For GaInSeS (P3m1), we search for the pressure that gives a lattice parameter a of 3.7947 Å within 0.0050 Å, calculating each setting with PET-OMat-S+D3(BJ) in UPET. Keep in mind that calculations are available only at 0, 1, 2, 3 and 4 GPa, so the answer has to be one of these settings.

A first run at 0 GPa gives 3.8206 Å.

So far the result is too high. Recall that pressure usually shortens the lattice parameters. Following that, we try 1 GPa next and obtain 3.7946 Å. That is close enough to the target of 3.7947 Å, and the search ends after two runs.